For ZrSnPb2O6 (I4mm), we seek the biaxial strain in the (001) plane giving a volume per atom of 14.64 Å³, with a tolerance of 0.01 Å³, from PBE calculations carried out in the unnamed plane-wave code. Calculations are available only at -0.5, 0, +0.5 and +1 %.

At 0 %, the first calculation yields 14.55 Å³.
It is known that stretching a crystal usually gives it more volume. As the result was too low, the search moved to +0.5 % and obtained 14.64 Å³.
This value falls within the tolerance, and no further runs are needed.